**Screening films with (11-20) faces by ionisation energy**

We look for the crystal among 9 films with (11-20) faces whose ionisation energy is 4.40 eV, within 0.07 eV, and calculate the ionisation energy of one candidate at a time with PBE in SIESTA. Before these calculations, the crystal structures had been relaxed with r2SCAN. Previous calculations fix the band gap of every candidate. The table below gathers these results.

| candidate | crystal structure | film | band gap (eV) |
|---|---|---|---|
| ZnCdSeS(11-20) | R3m | 8.0 Å | 1.9 |
| CsGeCl3(11-20) | R3m | 11.6 Å | 2.8 |
| LaY3O6(11-20) | P3m1 | 7.4 Å | 3.2 |
| GaInBiAs(11-20) | R3m | 11.0 Å | 0.4 |
| Zn2SeS(11-20) | P3m1 | 3.9 Å | 3.5 |
| KNO3(11-20) | R3m | 11.0 Å | 2.9 |
| AlInP2(11-20) | R3m | 9.9 Å | 1.1 |
| InP(11-20) | wurtzite | 4.2 Å | 2.1 |
| ScAlO3(11-20) | R-3 | 10.0 Å | 3.5 |

Among films with (11-20) faces, a larger band gap mostly goes with a higher ionisation energy, as earlier results show. The search uses this to pick candidates.

We begin with Zn2SeS(11-20) and obtain 6.06 eV. Since the value is too high, the search moves to GaInBiAs(11-20), whose band gap is smaller at 0.4 eV. Its result is 4.26 eV. That is too low, so the next candidate has a larger band gap: ZnCdSeS(11-20), at 1.9 eV. It gives 5.87 eV. To bring the result down, the next candidate is AlInP2(11-20), whose band gap of 1.1 eV is smaller. It gives 5.30 eV. The search finds no crystal that meets the target. Its rule and the data collected so far limit the band gap of the wanted crystal to the range from 0.4 eV to 1.1 eV, but the list of untried candidates contains none in that range. GaInBiAs(11-20) gives the nearest value, 4.26 eV.